In this example we ask which of 8 crystals of space group R3 has an effective electron mass of 0.10 mₑ, within 0.01 mₑ. The effective electron mass is calculated for one candidate at a time, using PBE+D3(BJ) in CP2K 2026.2. The crystal structures used here had previously been relaxed with PBEsol. The following table gives the minimum direct gap for every candidate. These values were obtained in earlier calculations.

| candidate | minimum direct gap (eV) |
|---|---|
| Mg2SiGeO6 | 4.75 |
| Si5SnC6 | 2.84 |
| ZnCd5S6 | 1.30 |
| Ga2InP3 | 0.96 |
| Al3GaO6 | 4.88 |
| Si3Ge3N8 | 3.03 |
| Ga2InN3 | 0.86 |
| Zn2SiSnO6 | 2.46 |

Earlier results for crystals of space group R3 show that those with a larger minimum direct gap mostly have a larger effective electron mass. We use this trend to guide our choice.

1. Our starting candidate is ZnCd5S6, whose effective electron mass is found to be 0.14 mₑ.
2. Because this is too high, the next run is for Ga2InN3, a crystal with a smaller minimum direct gap (0.86 eV). It yields 0.10 mₑ.

This completes the search: Ga2InN3 reaches 0.10 mₑ, which meets the target. It took two runs in all.